The search covers 13 crystals of space group P-3m1, looking for a formation energy of −0.787 eV/atom with a tolerance of 0.040 eV/atom. Each candidate is calculated separately with PBE+D3(BJ) in GPAW. Values of the mean nearest-neighbour distance, known from earlier calculations, are given for each candidate in the table below.

| candidate | mean nearest-neighbour distance (Å) |
|---|---|
| MoTeS | 2.51 |
| HfSb2H2O6 | 1.82 |
| TaSeS | 2.51 |
| Ti2VSnSe8 | 2.58 |
| PtSn2Se6 | 2.66 |
| TaSnS4 | 2.52 |
| ZrPt3Se8 | 2.55 |
| Ta2ZnS4 | 2.47 |
| WSnS4 | 2.50 |
| TaAsBr | 2.63 |
| NbSeS | 2.50 |
| VSeS | 2.39 |
| ZnAl2SiO6 | 1.82 |

The choice is guided by earlier results for crystals of space group P-3m1: in these, a larger mean nearest-neighbour distance mostly comes with a higher formation energy. HfSb2H2O6 comes first and gives −1.393 eV/atom. With the result below the target, the search moves to a larger mean nearest-neighbour distance and takes Ta2ZnS4 (2.47 Å), which gives −1.004 eV/atom. This is too low, so a crystal with a larger mean nearest-neighbour distance is next: Ti2VSnSe8, with 2.58 Å. It gives −0.777 eV/atom. The search therefore ends here, with this crystal as the one sought.